A worked example: biaxial strain in the (001) plane and the maximum atomic spin moment of CrN (I4/mmm)

Here we search for one setting. What biaxial strain in the (001) plane brings the maximum atomic spin moment of CrN (I4/mmm) to 2.501 μB? We accept any result within 0.005 μB. The runs use VASP with r2SCAN. The crystal structures were relaxed beforehand, with PBEsol. The available settings are -4.5, -3, -1.5 and 0 %. No values in between can be computed here.

We begin with a run at -4.5 %. It returns 2.470 μB. We started at the extreme setting. The value was too low. So we can only move in one direction, and -1.5 % comes next. It gives 2.542 μB. A linear estimate gives about -3.2 %. We pick -3 %, the closest available setting. The run gives 2.503 μB. That is within the tolerance, so the search ends.

Here is the full list of runs. The order is the order of calculation.

| strain (%) | max. spin moment of an atom (μB) |
|---|---|
| -4.5 | 2.470 |
| -1.5 | 2.542 |
| -3 | 2.503 |